### Band gap of CsPH2O4 (P2_1) as a function of biaxial strain in the (001) plane

The aim is to find the biaxial strain in the (001) plane at which CsPH2O4 (P2_1) has a band gap of 5.46 eV, within 0.01 eV. The band gap is calculated with PBEsol in VASP. Calculations are available only at -2.4, -1.6, -0.8 and 0 %.

At 0 %, the first run yields 5.31 eV. Settings on only one side remain after the first run, at an extreme setting, returned a value that is too low. Running -1.6 % next gives 5.41 eV.

Drawing a straight line through the last two results gives about -2.40 % for the target. We use -2.4 %, the nearest available setting, and obtain 5.45 eV. This run is within the tolerance, and the search concludes after three runs.